Which of the 13 crystals of space group P-4m2 has a band gap of 0.817 eV, within 0.080 eV? We calculate the band gap of one candidate after another with LDA (VWN) in FLEUR. The crystal structures had been relaxed beforehand with a different method, PBEsol. The table below gives the mean atomic mass of each candidate, which is already known.

| candidate | mean atomic mass (u) |
|---|---|
| HgCdSe2 | 118 |
| Mn2Au3Ir3 | 160 |
| Zn2SO | 45 |
| Zr3HfO8 | 48 |
| KTiCuN2 | 36 |
| GaAlSb2 | 85 |
| Al2SbP | 52 |
| HgCdTe2 | 142 |
| Gd2MnCoPb2 | 140 |
| MgCdO2 | 42 |
| LuNbO4 | 55 |
| MgZnO2 | 30 |
| CuAgCl2 | 61 |

Within crystals of space group P-4m2, those with a higher mean atomic mass have in earlier results mostly shown a smaller band gap, so the mean atomic mass serves as a guide when choosing among the candidates.

We start with Zn2SO and obtain a band gap of 0.464 eV. The value is too low. A lower mean atomic mass should help, so we take MgZnO2, whose mean atomic mass is 30 u, and obtain 1.933 eV. A linear estimate based on the last two results gives a mean atomic mass of about 41 u, and MgCdO2, with 42 u, is closest among the remaining candidates. Its result is 0.982 eV. After three runs, the search stops without finding the crystal it was meant to find. The rule behind the search and the values obtained so far place the wanted mean atomic mass between 42 u and 45 u, but no remaining candidate has a mean atomic mass in that range. Of the crystals computed, MgCdO2 came closest, with 0.982 eV.